At which share of S replaced by Se does the density of K2S (antifluorite) reach 1.98 g/cm³, within 0.03 g/cm³? We answer this with PBEsol calculations in VASP 6.6.1. The accessible settings are restricted to 0, 25, 50, 75 and 100 %.

The run at 75 % returns 2.24 g/cm³. The result lies above the target. To find the direction, we calculate at 100 % and obtain 2.36 g/cm³.

The linear estimate is about 21 %. Its nearest available setting, 25 %, returns 1.99 g/cm³. The result lies within tolerance, so the search stops after three runs.